Adjusting biaxial strain in the (001) plane to reach a target density for MgZn2GaInO6 (Pm)

Using VASP with r2SCAN, we determined which biaxial strain in the (001) plane brings the density of MgZn2GaInO6 (Pm) to 5.517 g/cm³, allowing a deviation of 0.006 g/cm³. Runs are available at 0, +0.5, +1 and +1.5 % and at no other settings.

The first run, at 0 %, gives 5.531 g/cm³. The current value is too high. As stretching a crystal usually lowers its density, the appropriate next setting is +1 %, and this yields 5.468 g/cm³. The results at 0 % and +1 % enclose the target. A run at the intermediate setting +0.5 % gives 5.499 g/cm³. Although the target of 5.517 g/cm³ is bracketed by the results for the adjacent settings 0 % and +0.5 %, both lie outside the tolerance. Of the two, 0 % gives the closer value, 5.531 g/cm³. Linear interpolation suggests that the target would be reached at roughly +0.22 %.